This search looks through 13 crystals that contain platinum for a Fermi velocity of 3.79 ×10⁵ m/s, within 0.20 ×10⁵ m/s. I ran optB88-vdW calculations in CP2K for one candidate after another. Structural relaxation was done separately, with r2SCAN, before these runs. Below, each candidate is shown with its mean atomic mass, known in advance.

```
candidate,mean atomic mass (u)
CdPtSi (half-Heusler),112
ZnCuAgPt (Pmm2),108
HgPtSi (half-Heusler),141
PtB (P6_3/mmc),103
ZnPtSi (half-Heusler),96
PtSiPb (half-Heusler),143
AlCuPt2 (P4/mmm),120
LiPtSi (half-Heusler),77
HgPt3 (Cu3Au type),196
TiPt3 (Cu3Au type),158
InCuPt2 (P4/mmm),142
CuAgPt2 (P4/mmm),140
AgPtBi2 (P-3m1),180
```

Earlier results for crystals that contain platinum show that those with a higher mean atomic mass mostly have a lower Fermi velocity. I use this to guide the choice.

I began with LiPtSi, whose Fermi velocity I calculated as 8.25 ×10⁵ m/s. The result is above the target. Next came PtSiPb, with a higher mean atomic mass of 143 u, which gave 8.19 ×10⁵ m/s. Since the value exceeds the target, I took HgPt3, whose mean atomic mass is higher at 196 u. The result was 3.83 ×10⁵ m/s. That matches the target of 3.79 ×10⁵ m/s within the tolerance, so this is the crystal I was after.